This search seeks the biaxial strain in the (0001) plane at which the band gap of InAs (wurtzite) equals 0.197 eV within 0.004 eV, computed with HSE06 in PySCF. Geometries come from an earlier relaxation with PBEsol. Calculations are available only at -2, -1, 0 and +1 %.

The first run, at -1 %, gives 0.273 eV. Too high, but the trend is not yet known. A second run at +1 % yields 0.197 eV. This is within tolerance of the target, and no further runs are needed.